Exercise: at which biaxial strain in the (001) plane does the volume per atom of LaC2 (I4/mmm) reach 16.78 Å³, within 0.05 Å³? Calculations with PBEsol in the unnamed plane-wave code answer this. Only the settings -1, 0, +1 and +2 % can be used for runs.

We begin at 0 % and obtain 16.48 Å³. So far the result is too low, and stretching a crystal usually gives it more volume. This points to +1 %, which gives 16.79 Å³. This meets the target: at +1 % the value is 16.79 Å³, after two runs.